### Finding the biaxial strain in the (10-10) plane that gives Si4GeSnC4 (P3m1) the wanted density

For Si4GeSnC4 (P3m1), the density should come to 4.36 g/cm³, within 0.01 g/cm³, and the task is to find the biaxial strain in the (10-10) plane that does this. Calculations are made with r2SCAN in VASP. The calculations can be set up at -2, -1, 0, +1 and +2 %, and at no other settings.

First run: at 0 %, the value is 4.42 g/cm³.

The value so far is too high. Since stretching a crystal usually lowers its density, the next run moves to +2 %, which gives 4.30 g/cm³.

A linear estimate from the last two points puts the target near +1.0 %. I run at +1 %, the closest setting, and get 4.36 g/cm³.

That is close enough to the target of 4.36 g/cm³, and the search stops after three runs.

For reference, here are all of these runs in the order they were carried out.

| strain (%) | density (g/cm³) |
|---|---|
| 0 | 4.42 |
| 2 | 4.30 |
| 1 | 4.36 |